This search concerns Pd (fcc). We want its Debye temperature to come to 230 K, within 6 K, by choosing the share of Pd replaced by Au. Each setting is calculated with PBE in Quantum ESPRESSO. Only a fixed set of settings is available. These are 0, 25, 50, 75 and 100 %.

The first setting tried is 100 %. It yields 131 K. The first run was made at an extreme setting. Its result was too low. That leaves only the settings on one side. The next choice is 50 %, which gives 218 K. The result moved toward the target and stopped short. The next setting is 25 %, further on. It yields 250 K. Here the target of 230 K lies between two neighbouring settings, 25 % and 50 %. Neither of their results is within the tolerance. Of the two, 50 % comes closest, at 218 K. Interpolating linearly, the target would be met at about 41 %.